This study addressed the pressure required for a band gap of 5.613 eV in Li8HfO6 (R-3), within 0.008 eV. The band gap was calculated with PBEsol using Quantum ESPRESSO. Only the settings 0, 3, 6, 9 and 12 GPa were available for the calculations.

A first calculation was performed at 0 GPa and yielded 5.492 eV.

With the first result too low at an end of the available range, all remaining candidates lay on a single side. 3 GPa was tried next and gave 5.545 eV.

A linear estimate from the last two runs placed the target near 6.8 GPa. The run at 6 GPa, the closest available setting, yielded 5.591 eV.

The previous step moved toward the target without reaching it. A run further along, at 12 GPa, yielded 5.669 eV.

Drawing a straight line through the last two points gave an estimate of about 7.7 GPa. The nearest available setting was 9 GPa, which gave 5.632 eV.

The search ended without a match. The neighbouring settings 6 GPa and 9 GPa bracketed the target of 5.613 eV, yet both results were outside the tolerance. 9 GPa came closest, at 5.632 eV, and a straight line between the two results reached the target at roughly 7.6 GPa.

The runs described above were made in the order shown below.

| pressure (GPa) | band gap (eV) |
|---|---|
| 0 | 5.492 |
| 3 | 5.545 |
| 6 | 5.591 |
| 12 | 5.669 |
| 9 | 5.632 |